**Which of the crystals that contain calcium has the wanted elastic constant C33**

Which of 11 crystals that contain calcium has an elastic constant C33 of 123.6 GPa, within 7.0 GPa? Calculations in MACE with MACE-MPA-0 answer this, one candidate after another.

The table below gives the formation energy for each candidate. These values come from earlier calculations.

```json
[
  {"candidate": "CaMgS2", "structure": "R-3m", "formation energy (eV/atom)": -1.775},
  {"candidate": "CaHfAs2", "structure": "R-3m", "formation energy (eV/atom)": -1.144},
  {"candidate": "CaTiSO2", "structure": "P3m1", "formation energy (eV/atom)": -2.583},
  {"candidate": "CaHgGeSe3", "structure": "P-6", "formation energy (eV/atom)": -0.594},
  {"candidate": "Ca2CdHgS4", "structure": "P3m1", "formation energy (eV/atom)": -1.128},
  {"candidate": "CaCdAsCl", "structure": "P-6m2", "formation energy (eV/atom)": -1.142},
  {"candidate": "Ca2MgZn2O5", "structure": "R3m", "formation energy (eV/atom)": -2.262},
  {"candidate": "CaZrP2", "structure": "R-3m", "formation energy (eV/atom)": -1.277},
  {"candidate": "Sr3CaPtO6", "structure": "R-3c", "formation energy (eV/atom)": -2.461},
  {"candidate": "Ca3Zn2O5", "structure": "R-3m", "formation energy (eV/atom)": -2.396},
  {"candidate": "CaLaPO", "structure": "R-3m", "formation energy (eV/atom)": -2.139}
]
```

For crystals that contain calcium, earlier results link formation energy and elastic constant C33. When the formation energy is higher, the elastic constant C33 is mostly lower. This guides the search.

Sr3CaPtO6 is the first candidate. It gives an elastic constant C33 of 220.9 GPa.

The result is too high. The search moves to a higher formation energy. The next candidate is CaZrP2, at -1.277 eV/atom. It yields 132.6 GPa.

A linear estimate suggests a formation energy of about -1.156 eV/atom. No remaining candidate is closer to this than CaHfAs2, at -1.144 eV/atom. The calculation gives 124.9 GPa.

The result lies within the tolerance. So this is the crystal sought.